Screening films with (11-20) faces that contain phosphorus by electron affinity

We want a crystal with an electron affinity of 4.09 eV, to within 0.02 eV, from a list of 10 films with (11-20) faces that contain phosphorus. The calculations, with HSE03 in VASP 6.6.1, go one candidate at a time. These calculations start from structures that had already been relaxed, using PBE rather than the method applied here. For each of the candidates, the band gap is known from previous calculations:

| candidate | crystal structure | film | band gap (eV) |
|---|---|---|---|
| Al5As4P(11-20) | R3m | 8.0 Å | 1.698 |
| Al2In2SbP3(11-20) | – | 8 Å, Sb at the surface | 1.803 |
| Al5As3P2(11-20) | R3m | 8.0 Å | 1.746 |
| In2AsP(11-20) | P3m1 | 6.4 Å | 1.612 |
| Al2In2AsP3(11-20) | – | 8 Å, As at the surface | 1.935 |
| AlInP2(11-20) | – | 8 Å, P at the surface | 1.995 |
| AlGa2SbP2(11-20) | P3m1 | 4.1 Å | 2.268 |
| Al5As2P3(11-20) | R3m | 4.0 Å | 2.664 |
| In2PN(11-20) | P3m1 | 3.9 Å | 2.209 |
| Al2In2P3N(11-20) | – | 8 Å, N at the surface | 1.377 |

The choice of candidates is guided by what earlier results show for films with (11-20) faces that contain phosphorus: a larger band gap usually comes with a smaller electron affinity. Starting with Al2In2SbP3(11-20), we find an electron affinity of 3.65 eV. The result is below the target. Turning to a crystal with a smaller band gap, we pick Al2In2P3N(11-20) (1.377 eV) and get 4.08 eV. This is close enough to the target of 4.09 eV, so this crystal is the one the search was looking for, found after two runs.